## How the strain along [0001] under uniaxial stress sets the minimum optical phonon frequency of Al2Ni (CdI2 type)

Our aim is a minimum optical phonon frequency of 184.0 cm⁻¹ for Al2Ni (CdI2 type), within 0.6 cm⁻¹, by choosing the strain along [0001] under uniaxial stress. We find the right setting through PBEsol calculations done with GPAW 26.7.0. Keep in mind that runs are possible at -2.4, -1.6, -0.8 and 0 % and at no other settings.

The first run, at -1.6 %, gives 179.6 cm⁻¹. Since the result is too low and one run does not show which way to move, a second run follows at -2.4 %. It yields 183.8 cm⁻¹. That lies close enough to the target of 184.0 cm⁻¹, and the search is complete after two runs.